Looking for a crystal with a chosen electron affinity among films with (101) faces

The question here was which of the 11 films with (101) faces reaches an electron affinity of 1.538 eV to within 0.100 eV. I used HSE06@PBE in GPAW 26.7.0 and calculated the candidates one after the other. The crystal structures used here had already been relaxed with PBEsol. For each candidate, the band gap is known from earlier calculations, as shown in the following table.

<table>
<tr><th>candidate</th><th>crystal structure</th><th>film</th><th>band gap (eV)</th></tr>
<tr><td>Hf3S2O4(101)</td><td>–</td><td>9 Å, S at the surface</td><td>3.608</td></tr>
<tr><td>ZnGa2S4(101)</td><td>–</td><td>9 Å, S at the surface</td><td>3.215</td></tr>
<tr><td>Zr5Se2O8(101)</td><td>–</td><td>15 Å, Se at the surface</td><td>2.423</td></tr>
<tr><td>BaSrCl4(101)</td><td>P4/mmm</td><td>12.3 Å</td><td>6.530</td></tr>
<tr><td>KAlTe2(101)</td><td>I4/mcm</td><td>10.7 Å</td><td>2.655</td></tr>
<tr><td>PtS(101)</td><td>P4_2/mmc</td><td>12.1 Å</td><td>1.349</td></tr>
<tr><td>Zr5S2O8(101)</td><td>–</td><td>15 Å, S at the surface</td><td>3.540</td></tr>
<tr><td>HfO2(101)</td><td>–</td><td>9 Å, O at the surface</td><td>6.200</td></tr>
<tr><td>InTlSe2(101)</td><td>I4/mcm</td><td>10.4 Å</td><td>1.844</td></tr>
<tr><td>ZrO2(101)</td><td>P4_2/nmc</td><td>5.9 Å</td><td>5.721</td></tr>
<tr><td>ZnGa2TeS3(101)</td><td>–</td><td>9 Å, Te at the surface</td><td>2.407</td></tr>
</table>

For films with (101) faces, earlier results suggest that the electron affinity is mostly smaller when the band gap is larger. I used this rule to pick candidates. For ZrO2(101), the first candidate, I got an electron affinity of 2.100 eV. Since the result was above the target, I moved to a larger band gap and tried BaSrCl4(101) (6.530 eV), which gave 1.586 eV. That meets the target of 1.538 eV within the tolerance, so this is the crystal I wanted, found after two runs.